At what pressure does the volume per atom of W3Si4Ge2 (Cm) come to 13.398 Å³, give or take 0.020 Å³? This search answers the question with PET-OMAD-S calculations run in UPET. Runs are available at 0, 2, 4 and 8 GPa and at no other settings.

A first calculation at 2 GPa returns 13.750 Å³. The value obtained so far is too high. Since pressure lowers the volume per atom, the next run uses 8 GPa, which gives 13.389 Å³. This is within the tolerance, so the search is complete. By interpolation, the setting for exactly 13.398 Å³ lies at about 7.85 GPa.